The target is a density of 7.98 g/cm³ for FeTe2 (Pnnm), with a tolerance of 0.01 g/cm³. The setting varied is strain along [010] under uniaxial stress, and each point is calculated with PBE in the unnamed code. Calculations are available only at -2, -1, 0, +1 and +2 %.

A first calculation at 0 % returns 8.06 g/cm³. The current value is too high. It is known that stretching a crystal usually lowers its density. Accordingly, +1 % comes next and yields 8.00 g/cm³. The last step went the right way but not far enough. Going further, to +2 %, gives 7.95 g/cm³. No available setting reaches the target of 7.98 g/cm³ within the tolerance. The target lies between the results at the neighbouring settings +1 % and +2 %, but neither is close enough. The closest is +1 %, with 8.00 g/cm³. A straight line between the two results reaches 7.98 g/cm³ at about +1.4 %.